Calculations with PBEsol in VASP are used to find the biaxial strain in the (11-20) plane at which GaN (wurtzite) has a density of 6.22 g/cm³, within 0.01 g/cm³. Only the settings -3.6, -2.4, -1.2 and 0 % are supported for runs.

The initial run is made at 0 % and gives 6.12 g/cm³. The current value is too low. Since stretching a crystal usually lowers its density, the next run uses -2.4 %, which gives 6.32 g/cm³.

A straight line through the last two runs reaches the target at about -1.2 %. The nearest available setting is -1.2 %, which gives 6.22 g/cm³. This value is close enough to the target, and the search stops here.